### The biaxial strain in the (001) plane at which Sr2HfTiO6 (I4/m) reaches a target band gap

The task is to set the biaxial strain in the (001) plane so that the band gap of Sr2HfTiO6 (I4/m) is 2.87 eV, give or take 0.01 eV. We use PBEsol calculations in GPAW. The runs are limited to -1.5, -1, -0.5 and 0 %.

At 0 %, the first run gives 2.76 eV. The search started at one end of the range, and the result was too low. That leaves only the settings on one side. I chose -0.5 % for the next run. The result was 2.79 eV. Fitting a straight line to the last two runs, we expect the target at about -1.83 %. We run at -1.5 %, as close as we can get. The result is 2.87 eV. This meets the target. The setting is -1.5 %, and the value is 2.87 eV. The search took three runs.